Screening crystals that contain tungsten for a set formation energy

Here we ask which of 12 crystals that contain tungsten comes within 0.02 eV/atom of a formation energy of −1.88 eV/atom. Calculations with revTPSS in VASP are run for one candidate after another. For each candidate, the mean nearest-neighbour distance is already known from earlier calculations. The values are collected in the following table.

| candidate | structure | mean nearest-neighbour distance (Å) |
|---|---|---|
| Ti3TaW4 | Cmmm | 2.7017 |
| TaWC2 | Pmm2 | 2.2075 |
| WMoO6 | P4mm | 1.8199 |
| HfWSiC | R3m | 2.2790 |
| WMo | CsCl type | 2.7302 |
| HfWC2 | Pmm2 | 2.2117 |
| WGe2 | P6_222 | 2.6446 |
| WSe3 | P-1 | 2.3951 |
| W2C | P-31m | 2.0918 |
| TaWN2 | P4/mmm | 2.1851 |
| Ti2VWSi4 | Pmmm | 2.5110 |
| TaW4Mo3 | Cmmm | 2.7152 |

Earlier results for crystals that contain tungsten show that those with a larger mean nearest-neighbour distance mostly have a higher formation energy as well. We use this to guide the choice among the candidates.

1. Starting with WGe2, we find a formation energy of −0.03 eV/atom.
2. The result is above the target. We therefore move to a smaller mean nearest-neighbour distance and try WMoO6 (1.8199 Å), which gives −1.89 eV/atom.

That makes this crystal the one we wanted, and the search is done.